**Screening crystals of three elements for a wanted formation energy**

Which of these 14 crystals of three elements has a formation energy of −0.69 eV/atom, to within 0.09 eV/atom? We work through them one at a time with PBEsol in GPAW. Each candidate's mean atomic mass is known in advance and given below.

```
candidate          mean atomic mass (u)
NiGe3S4 (Pmmm)                       51
Zr2Si3Ge (C2)                        57
Cu3BiP (P-6m2)                       86
YZn2Si2 (P-3m1)                      55
MnZnTe2 (R3m)                        94
CrHg2Ge2 (Imm2)                     120
Cu5AgPt2 (Cmmm)                     102
HfGe2Sn (P-4m2)                     111
ScInO3 (R3c)                         42
Au12Sn3Sb (Fmm2)                    178
Zr3TiN4 (Pm-3m)                      47
MnW3B8 (Pm)                          58
Li18SbAs5 (P-62m)                    26
BaSn2P2 (I4/mmm)                     87
```

Earlier results for crystals of three elements show that those with a higher mean atomic mass mostly have a higher formation energy. We use this to guide the choice among the candidates.

For Au12Sn3Sb, the first candidate, the formation energy is −0.07 eV/atom.

That is too high, so next we take a crystal with a lower mean atomic mass: CrHg2Ge2, whose mean atomic mass is 120 u. It gives 0.37 eV/atom.

This goes against our rule of thumb: CrHg2Ge2 took us away from the target. So the mean atomic mass is only a rough guide, and the search goes on. To bring the value down we choose a lower mean atomic mass: MnW3B8 has 58 u and gives −0.36 eV/atom.

A linear estimate from the last two results points to a mean atomic mass of about 30 u. The closest remaining candidate is Li18SbAs5, at 26 u. It gives −0.68 eV/atom.

That is within the tolerance, so this is the crystal we were looking for.